To find the shear strain between [1-100] and [11-20] that brings the band gap of GaInP2 (P3m1) to 1.14 eV within 0.01 eV, runs with G0W0@PBEsol in VASP are made at several settings. All structures had first been relaxed with PBEsol. Runs could be performed at 0, +1.8, +3.6 and +5.4 % and at no other settings.

Starting at 0 %, the value obtained is 1.35 eV. With the first run placed at the extreme end of the range and its result too high, the search could only move in one direction. +1.8 % was therefore tried next, giving 1.29 eV. A straight line through the last two runs reaches the target at about +6.3 %. The nearest available setting is +5.4 %, which gives 1.14 eV. That result is within the tolerance, and no further runs were needed.